Screening crystals that contain tungsten for a given formation energy

The aim is to find which of 10 crystals that contain tungsten has a formation energy of -0.410 eV/atom, within 0.030 eV/atom. The formation energy is calculated with PET-OMAD-S in UPET, one candidate at a time. Earlier calculations give the volume per atom of each candidate, as listed in the following table.

| candidate | structure | volume per atom (Å³) |
|---|---|---|
| NbWSi2Ge2 | Amm2 | 14.62 |
| WSn2 | P6_222 | 19.11 |
| AlWN | P4/nmm | 12.10 |
| Ti2WMoSi4 | Pmm2 | 14.30 |
| HfWC2 | P4/mmm | 11.12 |
| Al3W2 | I4/mmm | 15.30 |
| ZrWSi2Ge2 | Amm2 | 15.42 |
| W5Ge3 | I4/mcm | 14.98 |
| Hf2W3N5 | R-3m | 10.53 |
| V2WN3 | P-62c | 8.96 |

In earlier results for crystals that contain tungsten, those with a larger volume per atom mostly had a higher formation energy. The search relies on this trend when choosing candidates. Starting with W5Ge3, the search obtains a formation energy of 0.135 eV/atom. The result lies above the target, so the search turns to HfWC2, whose volume per atom of 11.12 Å³ is smaller. Its calculated value is -0.425 eV/atom. This crystal meets the target of -0.410 eV/atom within the tolerance, and the search ends after two runs.